Target for this search: a minimum direct gap of 0.48 eV for HgPbTeSe (P6_3mc), within 0.01 eV, set by choosing the biaxial strain in the (0001) plane. The runs are done with PBE+D3(BJ) in Quantum ESPRESSO. At present, the calculations can be carried out at 0, +0.8, +1.6 and +2.4 % only.

The search begins at 0 %, which gives 0.63 eV.

Starting from an end setting gave a result that is too high. The search therefore proceeds in the one direction left open, to +0.8 %, where the result is 0.58 eV.

Next, +2.4 % is chosen as the setting nearest to +2.40 %, where a straight line through the last two runs meets the target. It gives 0.48 eV.

Being within the tolerance, this result concludes the search.